# Tuning the lattice parameter a of ZnCdO2 (I4_1/amd) by pressure

The question is at which pressure the lattice parameter a of ZnCdO2 (I4_1/amd) reaches 4.460 Å, within 0.005 Å. We answer it with PET-MAD-S 1.6 calculations in UPET. Keep in mind that the calculations are available at 0, 2.5, 5 and 10 GPa and at no other settings.

Starting at 2.5 GPa, we obtain 4.536 Å. The current value is too high, and pressure usually shortens the lattice parameters. This points to 10 GPa as the next setting. The run gives 4.463 Å. This is acceptably close to the target of 4.460 Å, so the search is complete.